A series of PET-MAD-S 1.6 calculations with UPET was used to identify the biaxial strain in the (11-20) plane at which the volume per atom of Nb5Si3 (P6_3/mcm) comes to 16.11 Å³, within 0.04 Å³. Calculations are available only at the following settings: -3, -2, -1 and 0 %.

The first run, at -1 %, gives 15.98 Å³.

Because stretching a crystal usually gives it more volume, a value that is too low indicates on which side the target lies. The next run was therefore made at 0 % and yielded 16.19 Å³.

Neither -1 % nor 0 %, although adjacent and bracketing the target of 16.11 Å³, yields a result within the tolerance. The closest is obtained with 0 %, at 16.19 Å³. A linear estimate between the two results gives about -0.4 % for the point at which the target would be met.